# Finding the strain along [010] under uniaxial stress that gives TiIrO4 (Pmmm) its target mean nearest-neighbour distance

For TiIrO4 (Pmmm), we are looking for the strain along [010] under uniaxial stress that gives a mean nearest-neighbour distance of 1.985 Å within 0.001 Å. Each run is a PBE calculation in SIESTA. For now, the set of settings we can run is limited to -1, 0, +1 and +2 %.

The first run, at 0 %, gives 1.978 Å. Our current value is too low, and stretching a crystal usually moves its atoms apart. That tells us which side to search, so the next setting was +1 %, giving 1.985 Å. We are now within the tolerance of the target, so no further runs are needed. In total the search took two runs.